## Search among crystals of space group R-3m for a prescribed degree of spin polarisation near the Fermi level

The degree of spin polarisation near the Fermi level of 10 crystals of space group R-3m is computed candidate by candidate at the PBE level in CP2K until a value of 66 % within 3 % is obtained. The crystal structures had been relaxed beforehand with PBEsol.

The candidates are listed below together with their known mean atomic masses.

| candidate | mean atomic mass (u) |
|---|---|
| Mn2Cd3Te5 | 108.51 |
| Fe3Pt | 90.65 |
| NaVS2 | 34.51 |
| CrMoN2 | 43.99 |
| FeCo | 57.39 |
| TiOF | 27.62 |
| FePd | 81.13 |
| FeNi | 57.27 |
| FePt | 125.46 |
| NaVSe2 | 57.97 |

In previous results for crystals of space group R-3m, the mean atomic mass and the degree of spin polarisation near the Fermi level tend to move in opposite directions, so a higher mean atomic mass is taken to indicate a lower degree of spin polarisation near the Fermi level when candidates are selected.

The first candidate, Fe3Pt, yields a degree of spin polarisation near the Fermi level of 56 %. As the result is too low, FePd is calculated next, its mean atomic mass of 81.13 u being lower. It yields 66 %. The target of 66 % is thus met by this crystal, and no further candidates were examined.